At which pressure does the density of CdF2 (fluorite) reach 6.15 g/cm³, give or take 0.03 g/cm³? Calculations with PBE+D3 in SIESTA can answer that. Only 0, 4, 8 and 12 GPa are available as settings for the runs.

The first run, at 8 GPa, gives 6.55 g/cm³. With the current value too high, we can use a simple physical fact. Pressure raises the density. Following this, the search moves to 0 GPa and obtains 6.13 g/cm³. This is close enough to the target of 6.15 g/cm³, and the search stops. An interpolation between the runs suggests that exactly 6.15 g/cm³ would come at about 0.38 GPa.